One of 15 crystals that contain tellurium is to be identified whose band gap comes to 2.8 eV, within 0.1 eV. The candidates are calculated in turn with PBE0@PBE in GPAW. The crystal structures had previously been relaxed with PBE. Known values of the mean atomic mass for the candidates are as follows.

```json
[
  {"candidate": "MgZn3TeS3", "structure": "Amm2", "mean atomic mass (u)": 55.5},
  {"candidate": "Zn4TeSe2S", "structure": "P3m1", "mean atomic mass (u)": 72.4},
  {"candidate": "MgZnHgTe3", "structure": "P3m1", "mean atomic mass (u)": 112.2},
  {"candidate": "BeCd3Te2Se2", "structure": "P3m1", "mean atomic mass (u)": 94.9},
  {"candidate": "MgCd5Te5Se", "structure": "Cm", "mean atomic mass (u)": 108.6},
  {"candidate": "TlSbTe2", "structure": "R-3m", "mean atomic mass (u)": 145.3},
  {"candidate": "Pb10TeSeS8", "structure": "P-1", "mean atomic mass (u)": 126.8},
  {"candidate": "SnPb2Te4", "structure": "Ama2", "mean atomic mass (u)": 149.1},
  {"candidate": "MgCd2HgTe4", "structure": "Cm", "mean atomic mass (u)": 120.0},
  {"candidate": "MgZn2CdTe4", "structure": "Cm", "mean atomic mass (u)": 97.2},
  {"candidate": "Cs3TeF", "structure": "Pm-3m", "mean atomic mass (u)": 109.1},
  {"candidate": "Pb4AsTe2Br", "structure": "P1", "mean atomic mass (u)": 154.9},
  {"candidate": "Zn3TeSeS", "structure": "P3m1", "mean atomic mass (u)": 72.5},
  {"candidate": "Zn2Pb4Te5Se", "structure": "Pm", "mean atomic mass (u)": 139.7},
  {"candidate": "Cd4Te3S", "structure": "P-43m", "mean atomic mass (u)": 108.1}
]
```

In earlier results for crystals that contain tellurium, the mean atomic mass and the band gap mostly move in opposite directions, a higher mean atomic mass corresponding to a smaller band gap. This trend directs the search.

1. Starting with Zn2Pb4Te5Se, one obtains 1.6 eV.
2. Since the value is too low, the search moves to a lower mean atomic mass and takes BeCd3Te2Se2 (94.9 u), which yields 1.8 eV.
3. Too low a result calls for a lower mean atomic mass. The candidate MgZn3TeS3, at 55.5 u, gives 2.7 eV.

This is the crystal that was looked for, and the search stops here.